One candidate at a time, MACE-MPA-0 calculations in MACE 0.3.16 are used to find which of 12 crystals that contain barium reaches a volume per atom of 11.14 Å³, to within 0.40 Å³. The candidates are listed with their known mean atomic masses:

```json
[
  {"candidate": "Ba2CaGe4PbO12 (I4/mmm)", "mean atomic mass (u)": 50.22},
  {"candidate": "Ba6SiGeO10 (I-42m)", "mean atomic mass (u)": 60.26},
  {"candidate": "Ba2In2HgO6 (R-3m)", "mean atomic mass (u)": 72.81},
  {"candidate": "Ba4CaZr5O15 (Cmmm)", "mean atomic mass (u)": 51.42},
  {"candidate": "Ba2NaIO6 (Fm-3m)", "mean atomic mass (u)": 52.05},
  {"candidate": "BaTiSe3 (cubic perovskite)", "mean atomic mass (u)": 84.42},
  {"candidate": "BaTiCuO4 (I4mm)", "mean atomic mass (u)": 44.68},
  {"candidate": "Ba3SrNb2O9 (P-3m1)", "mean atomic mass (u)": 55.29},
  {"candidate": "Ba4ZrHfPb2O12 (I4/mmm)", "mean atomic mass (u)": 71.27},
  {"candidate": "BaRu2As2 (I4/mmm)", "mean atomic mass (u)": 97.86},
  {"candidate": "BaBe3O4 (P-62c)", "mean atomic mass (u)": 28.55},
  {"candidate": "BaNiO3 (P6_3mc)", "mean atomic mass (u)": 48.80}
]
```

Previous results show that, for crystals that contain barium, the mean atomic masses and volumes per atom mostly rise together: a higher mean atomic mass goes with a larger volume per atom. The choice was made accordingly.

BaTiSe3 is calculated first: 25.91 Å³. To bring the value down, BaTiCuO4 is calculated (mean atomic mass 44.68 u, lower): 13.12 Å³. This is too high, so a crystal with a lower mean atomic mass is taken next: BaBe3O4, with 28.55 u. It gives 11.10 Å³. This crystal is the one sought, and the search ends here.